The target is a Debye temperature of 143.7 K, within 20.0 K. The candidates are 13 crystals that contain silicon. They are calculated one after the other with SevenNet-l3i5 in SevenNet.

Each candidate's mean atomic mass is already available. The table shows it:

```
candidate      structure  mean atomic mass (u)
Mg2Si2GeO8          C2/m                    23
Co2RuSi6           P-3m1                    43
LiAlSi            P4/nmm                    21
Si2Ge2PbC           Imm2                    70
SiGe3N4O2             P1                    33
SiGeSn2O8           Pmmm                    39
Ba2Si       antifluorite                   101
WSiGe               I4mm                    95
VInSi2O8           I-4m2                    29
Si5Ge6Sn              C2                    58
Ru2SiGe             P2_1                    76
TaSi3Ge2C2            Pm                    54
La2SiGeO7             Cm                    45
```

The choice is guided by earlier results. For crystals that contain silicon, a higher mean atomic mass mostly means a lower Debye temperature.

First comes TaSi3Ge2C2. The calculated Debye temperature is 346.3 K. Too high. Next comes Ru2SiGe, whose mean atomic mass is higher at 76 u. Its result is 325.3 K. The result is above the target, so we pick a crystal with a higher mean atomic mass. This is Ba2Si, with 101 u. It yields 142.1 K. Its result lies within the tolerance of the target value, 143.7 K. This crystal is the one sought.